Which of the crystals of three elements has the wanted elastic constant C11

I want to find, among 10 crystals of three elements, one with an elastic constant C11 of 104.64 GPa within 10.00 GPa. Each candidate is calculated separately with PET-OMat-S in UPET.

For each candidate I already know the volume per atom from earlier calculations:

| candidate | structure | volume per atom (Å³) |
|---|---|---|
| AlGa2As3 | P3m1 | 23.7 |
| GdFe2Ge2 | I4/mmm | 16.5 |
| Al4NiRu | R-3m | 16.1 |
| TiPdSi | half-Heusler | 16.9 |
| V3NiSi4 | R3 | 12.9 |
| CoNiW4 | R-3m | 15.9 |
| SrCuSb | half-Heusler | 26.2 |
| Ca3SeS2 | P-3m1 | 24.4 |
| Co6MoSi6 | P6/mmm | 11.7 |
| TaMoN2 | P6_3/mmc | 10.5 |

Earlier results for crystals of three elements show that those with a larger volume per atom mostly have a lower elastic constant C11. I use this to choose the next candidate.

1. I start with Al4NiRu, whose elastic constant C11 comes out as 161.40 GPa.
2. The result is above the target. Next I try TiPdSi, whose volume per atom is larger (16.9 Å³), and obtain 208.70 GPa.
3. This is against the rule of thumb: TiPdSi lies further from the target. Other factors besides the volume per atom matter, so I keep searching. To bring the value down I need a larger volume per atom, so I calculate Ca3SeS2 (24.4 Å³) and find 99.38 GPa.

That matches the target of 104.64 GPa within the tolerance, so I stop here.